This section searches for the strain along [010] under uniaxial stress that brings the density of PtRuO4 (Cmmm) to 9.390 g/cm³, to within 0.004 g/cm³, using PBEsol calculations in VASP. Only the settings 0, +0.5, +1 and +1.5 % are available for runs.

Starting at 0 %, the calculation gives 9.419 g/cm³. Here the value is too high, and stretching a crystal usually lowers its density. This points to +0.5 % as the next setting, which yields 9.390 g/cm³. The target, 9.390 g/cm³, is reached within the tolerance, so the search ends.